### Finding the share of Zn replaced by Cd that gives ZnS (zinc blende) a chosen lattice parameter a

Using UPET with PET-OMAD-S, we search for the share of Zn replaced by Cd at which ZnS (zinc blende) reaches a lattice parameter a of 5.548 Å, within 0.020 Å. Calculations are available only at the following settings: 0, 25, 50, 75 and 100 %.

At 75 %, the first calculation gives 5.708 Å.

This is too high, and a single run does not show which way to go. So a second run is made at 50 %. It gives 5.591 Å.

We are closer now, though not yet there, so we go on in the same direction to 0 %. This gives 5.358 Å.

The target lies between the results at 0 % and 50 %, so the next run is at 25 %, between the two. It gives 5.475 Å.

The search ends without a matching setting. Between 25 % and 50 %, which lie next to each other, the result passes through 5.548 Å, but neither of them comes within the tolerance. Of the two, 50 % is closer, with 5.591 Å. Interpolating linearly, the target would be reached at about 41 %.